Target: an entropy at 298 K of 29.59 J/(K·mol of atoms) for NaYS2 (R-3m), within 0.06 J/(K·mol of atoms), to be reached by adjusting the pressure. Runs use PET-OMAD-S in UPET. The settings open to us are limited to 0, 0.5, 1 and 2 GPa.

At 0 GPa the result is 30.69 J/(K·mol of atoms). Result too high at the extreme setting used first. Only one side is left to try, starting with 1 GPa: 30.00 J/(K·mol of atoms).

Following a straight line through the last two runs, about 1.59 GPa should hit the target. At 2 GPa, the nearest setting available, the result is 29.59 J/(K·mol of atoms). The search ends with this run, as the result lies within the tolerance.

Runs described so far, listed in the order made:

```
pressure (GPa)	entropy at 298 K (J/(K·mol of atoms))
0	30.69
1	30.00
2	29.59
```